## The maximum zone-centre phonon frequency without LO shift across crystals that contain sulfur: a search for one value

Using rVV10 in VASP, we calculate the maximum zone-centre phonon frequency without LO shift of 11 crystals that contain sulfur one at a time until one reaches 221.2 cm⁻¹, within 5.0 cm⁻¹. The table lists the mean atomic mass of each candidate, which we already know.

```json
[
  {"candidate": "CdZnS2 (P-6m2)", "mean atomic mass (u)": 60},
  {"candidate": "NbSnS4 (P-6m2)", "mean atomic mass (u)": 57},
  {"candidate": "SnS2 (P6_3mc)", "mean atomic mass (u)": 61},
  {"candidate": "TiTeS (P3m1)", "mean atomic mass (u)": 69},
  {"candidate": "HfS2 (CdI2 type)", "mean atomic mass (u)": 81},
  {"candidate": "CrSBr (Pmmn)", "mean atomic mass (u)": 55},
  {"candidate": "HfTeS (P3m1)", "mean atomic mass (u)": 113},
  {"candidate": "TiSeS (P3m1)", "mean atomic mass (u)": 53},
  {"candidate": "PdSeS (P2_1/c)", "mean atomic mass (u)": 72},
  {"candidate": "GeSb2Te2S2 (R3m)", "mean atomic mass (u)": 91},
  {"candidate": "FeS (P4/nmm)", "mean atomic mass (u)": 44}
]
```

For crystals that contain sulfur, earlier results link a higher mean atomic mass to a lower maximum zone-centre phonon frequency without LO shift in most cases. We let this steer the search.

The first candidate is CdZnS2. It gives 306.7 cm⁻¹. Too high. A higher mean atomic mass should help, so we try GeSb2Te2S2 (91 u) and get 223.3 cm⁻¹. With this crystal the search is complete after two runs, since it is the one we are looking for.